This search concerns ZnInNiSb (P3m1): which biaxial strain in the (0001) plane brings its density to 7.448 g/cm³, within 0.008 g/cm³? Each run is a calculation with PBE in GPAW 26.7.0. Only the settings 0, +0.5, +1 and +1.5 % are available for runs.

A first run is made at 0 %. It gives 7.609 g/cm³.

As stretching a crystal usually lowers its density, and the present result is too high, the setting +0.5 % lies on the appropriate side. Its run gives 7.556 g/cm³.

The last two runs, joined by a straight line, point to about +1.52 %. At +1.5 %, the nearest setting available, the result is 7.449 g/cm³.

This value meets the tolerance, and no further runs are needed.